The task is to find the biaxial strain in the (001) plane at which Fe2Co (Fmmm) has a volume per atom of 11.345 Å³, to within 0.020 Å³. The calculations use MEAM in LAMMPS 22 Jul 2025. Our choice is restricted to -3, -2, -1 and 0 %, because these are the only settings at which a run can be done.

We start at 0 % and obtain 11.506 Å³. So far the result is too high. We know that stretching a crystal usually gives it more volume, and this tells us which side to move to. The next setting is −2 %, and it gives 11.207 Å³.

From the last two runs, a straight line suggests −1.1 %. We take the nearest available setting, −1 %, and obtain 11.356 Å³. Since this lies within the tolerance, we stop here.